At which biaxial strain in the (001) plane would the band gap of ZrSiO4 (I4_1/a) come to 3.984 eV, within 0.008 eV? This was determined by WC calculations in SIESTA 5.4.2. Before these calculations, the structures had been relaxed with PBE. Calculations could be carried out only at -1, -0.5, 0, +0.5 and +1 %.

The first run, at 0 %, gave 4.037 eV. Being too high, the first result alone did not indicate which way to move. A second run at +0.5 % gave 3.999 eV. The change was in the right direction but too small. A run further on, at +1 %, gave 3.959 eV. No setting satisfied the tolerance. The results for the neighbouring settings +0.5 % and +1 % enclosed the target of 3.984 eV, and the closer one was for +0.5 %, at 3.999 eV. A straight line through both results crossed the target at about +0.69 %.